**Screening films that contain tin for a wanted ionisation energy**

This search covers 10 films that contain tin and looks for an ionisation energy of 4.16 eV within 0.08 eV, using r2SCAN as implemented in VASP for one candidate after another. Before these calculations, all structures had been relaxed with PBEsol.

Earlier calculations give the band gap for each candidate, as listed below.

\begin{tabular}{lrrr}
\hline
candidate & crystal structure & film & band gap (eV) \\
\hline
SnS(010) & Pnma & 4.0 Å & 1.465 \\
SnSiO4(010) & Pc & 16.0 Å & 3.287 \\
SnPb2TeSe2(100) & Imm2 & 8.7 Å & 0.776 \\
Na4SnS4(001) & P-42\_1c & 10.4 Å & 2.619 \\
Si2GeSn(11-20) & R3m & 6.1 Å, H-capped & 1.663 \\
Si2GeSnC2(010) & Cm & 6.9 Å & 0.377 \\
SnPbTeSe(11-20) & R3m & 6.6 Å & 0.459 \\
SnPbSeS(11-20) & P3m1 & 4.1 Å & 1.682 \\
Ge3Sn(001) & C2/m & 14.3 Å, H-capped & 0.246 \\
HfSnS4(110) & Imma & 10.2 Å & 1.405 \\
\hline
\end{tabular}

A useful guide for films that contain tin: in earlier results, a larger band gap mostly came with a higher ionisation energy. We choose candidates with this in mind. For SnSiO4(010), the first candidate, the ionisation energy is 8.69 eV. Too high. The next candidate is Ge3Sn(001), with a smaller band gap of 0.246 eV, and it gives 4.21 eV. This is within the tolerance, so the search ends with this crystal after two runs.